Setting the volume per atom of ZnCd3Te4 (Amm2) by share of Te replaced by Se

Calculations with r2SCAN in GPAW determine at which share of Te replaced by Se the volume per atom of ZnCd3Te4 (Amm2) reaches 33.3 Å³, to within 0.3 Å³. Calculations are available only at 0, 25, 50, 75 and 100 %.

The search starts at 25 %, which gives 31.6 Å³.

One run cannot show the direction for a value below the target. A run at 0 % is added and gives 33.2 Å³.

That result meets the target of 33.3 Å³ within the tolerance. The search stops after two runs.